A shear modulus of 30.53 GPa, within 1.00 GPa, is sought among 9 crystals of two elements, calculating the candidates one by one with SevenNet-0 in SevenNet 0.13.0. The table below lists the volume per atom of every candidate, taken from earlier calculations.

<table>
<tr><th>candidate</th><th>structure</th><th>volume per atom (Å³)</th></tr>
<tr><td>Si7C</td><td>P-4m2</td><td>17.234</td></tr>
<tr><td>Ni2O3</td><td>R-3c</td><td>9.544</td></tr>
<tr><td>MnZn4</td><td>Im-3m</td><td>17.314</td></tr>
<tr><td>AuBi2</td><td>fluorite</td><td>29.465</td></tr>
<tr><td>PtPb2</td><td>P31m</td><td>27.332</td></tr>
<tr><td>MnW3</td><td>Fm-3m</td><td>15.377</td></tr>
<tr><td>Fe4B3</td><td>C2/c</td><td>8.638</td></tr>
<tr><td>Al2Co</td><td>P-3m1</td><td>13.672</td></tr>
<tr><td>Si5Sn3</td><td>R3</td><td>23.433</td></tr>
</table>

For crystals of two elements, earlier results show that a larger volume per atom mostly goes with a lower shear modulus, and this guides the choice.

Starting with AuBi2, the result is 9.54 GPa.

This result is too low, so a crystal with a smaller volume per atom is taken next: Si5Sn3, with a volume per atom of 23.433 Å³. It gives 11.58 GPa.

The result is too low, which points to a smaller volume per atom. The next candidate is therefore MnZn4, with a volume per atom of 17.314 Å³, and it gives 30.38 GPa.

This crystal is therefore the one sought, found after three runs.